Search for the biaxial strain in the (100) plane that brings the isotopically pure lattice thermal conductivity at 300 K of Ga2Ru (Fddd) to 7.1 W/(m K), within 0.2 W/(m K), using PET-OMAD-S calculations in UPET. Calculations are limited to the settings -2, -1, 0 and +1 %.

Run 1, at +1 %, gives 5.8 W/(m K). A value below the target at the end of the range leaves only one direction open. The run with −1 % comes next and gives 7.4 W/(m K). The results at −1 % and +1 % fall either side of the target. A run at 0 %, between them, comes out at 6.5 W/(m K). No setting meets the tolerance. −1 % and 0 % are neighbours and the target of 7.1 W/(m K) lies between their results, but neither is close enough. Closest is −1 %, at 7.4 W/(m K). A straight line between the two reaches the target at about −0.7 %.